**On the pressure required for a given density of Sc2ZnSiO6 (I4/m)**

The aim was a density of 5.01 g/cm³ for Sc2ZnSiO6 (I4/m), to within 0.01 g/cm³, by adjusting the pressure. The calculations used LDA in the unnamed plane-wave code. Runs are possible at 0, 2, 4 and 8 GPa and at no other settings.

At 0 GPa, the calculation gives 4.96 g/cm³.
At this point the result is too low. It is known that pressure raises the density, so the search moves to 2 GPa. This gives 5.01 g/cm³.
This meets the target within the tolerance. The search is complete after two runs.